This study searches for the pressure that brings the lattice parameter c of HfTiO4 (P-4m2) to 5.0609 Å, to within 0.0080 Å, using PET-MAD-S 1.6 calculations in UPET. Runs can be performed at 0, 3, 6, 9 and 12 GPa, and at no settings in between.

The search begins at 9 GPa, with a result of 5.0913 Å. At this point the result is too high. It is known that pressure usually shortens the lattice parameters. This points the search toward 12 GPa, where the value is 5.0574 Å. This meets the target of 5.0609 Å within the tolerance, so the search stops after two runs. An interpolation between the calculated points places the exact value of 5.0609 Å at about 11.69 GPa.